### Tuning the mean nearest-neighbour distance of WSe2 (P6_3/mmc) through the shear strain between [1-100] and [11-20]

We want to know the shear strain between [1-100] and [11-20] for which the mean nearest-neighbour distance of WSe2 (P6_3/mmc) comes to 2.4892 Å within 0.0010 Å. Calculations with HSE06+D3, carried out in VASP, will tell us. Keep in mind that runs are available only at 0, +2.25, +4.5 and +6.75 %, so the answer has to be one of these values.

We begin with a run at 0 %, which gives 2.5141 Å.

Since the first run already sat at an end of the range and came out too high, the search can only move the other way. +2.25 % gives 2.5057 Å.

If we draw a straight line through the two most recent results, it meets the target near +6.7 %. We therefore run at +6.75 %, the closest setting we can use, and get 2.4893 Å.

This result is within the tolerance, which completes the search.

Here are all the runs from this section, listed in the order they were carried out.

| strain (%) | mean nearest-neighbour distance (Å) |
|---|---|
| 0 | 2.5141 |
| 2.25 | 2.5057 |
| 6.75 | 2.4893 |